The question considered here is which pressure brings the lattice parameter a of GaS (R-3m) to 3.57 Å, to within 0.01 Å. It is answered by calculations in VASP with rev-vdW-DF2. Runs were possible at 0, 1, 2 and 4 GPa only, and the discussion below is confined to these settings.

The first calculation, at 0 GPa, gives 3.61 Å.
At 1 GPa, the calculation gives 3.59 Å. This setting was selected because the preceding value was too high and because pressure usually shortens the lattice parameters.
A straight line through the last two results reaches the target at about 2.0 GPa. The nearest available setting is 2 GPa, which gives 3.57 Å.
The deviation from the target is within the tolerance. The search is accordingly complete after three runs.